The task is to find which of 14 crystals that contain phosphorus has a minimum direct gap of 0.966 eV, to within 0.060 eV. The minimum direct gap is calculated for one candidate at a time with PBE in SIESTA. All structures were first relaxed at the PBEsol level.

The candidates and their known mean atomic masses are listed below.

```
candidate   structure  mean atomic mass (u)
AlGa5P6            Cm                 46.79
Ba3P6N8O6         P-3                 35.04
Al2In2As3P        R3m                 67.42
K4ZnP2           R-3m                 40.53
Al2SbP            R3m                 51.67
RuP2             Pnnm                 54.34
Si2P2S         Cmc2_1                 30.04
In2AsP           P3m1                 83.88
GaIn6P7           R3m                 69.68
In5As2P3          R3m                 81.69
Al3In2As4P       Imm2                 64.12
AlGaAsP        Pmc2_1                 50.65
LiAlPF         P6_3mc                 20.97
B8PN7              Pm                 13.47
```

Earlier results for crystals that contain phosphorus show that those with a higher mean atomic mass mostly have a smaller minimum direct gap. This guides the choice of candidates. First candidate: LiAlPF, giving a minimum direct gap of 1.742 eV. Since the value is too high, the search moves to a higher mean atomic mass and takes Ba3P6N8O6 (35.04 u), which yields 4.836 eV. Contrary to the rule of thumb, Ba3P6N8O6 took the value further from the target, which shows that more than the mean atomic mass is involved. Being too high, this points towards a higher mean atomic mass. The candidate In2AsP, with a mean atomic mass of 83.88 u, gives 0.234 eV. The last two results, joined by a straight line, point to a mean atomic mass of about 76.11 u. In5As2P3, with 81.69 u, is the closest remaining candidate and gives 0.307 eV. Next comes GaIn6P7, chosen for its lower mean atomic mass of 69.68 u because the last result was too low, and it yields 0.645 eV. The straight line through the two latest results meets the target at a mean atomic mass of about 58.27 u. Among the remaining crystals RuP2, with 54.34 u, is closest, and its result is 0.978 eV. This crystal meets the requirement, and no further candidates need checking.